For Ti3Co2NiSi3 (Amm2), the mean nearest-neighbour distance should be 2.4187 Å, within 0.0020 Å. Which share of Si replaced by Ge gives this? PBE calculations in the unnamed code are used to find out. The available settings are 0, 33.3, 66.7 and 100 %, and no others.

Start at 33.3 %. The result is 2.4228 Å. Too high, and one run gives no direction. A second run follows at 100 %. It gives 2.4703 Å.

That step went the wrong way. A run at 0 %, on the other side, gives 2.4149 Å. The search ends without a match. 2.4187 Å falls between the results of the neighbouring settings 0 % and 33.3 %, but neither is within the tolerance. The closest is 0 %, at 2.4149 Å. Interpolating in a straight line gives about 16 %.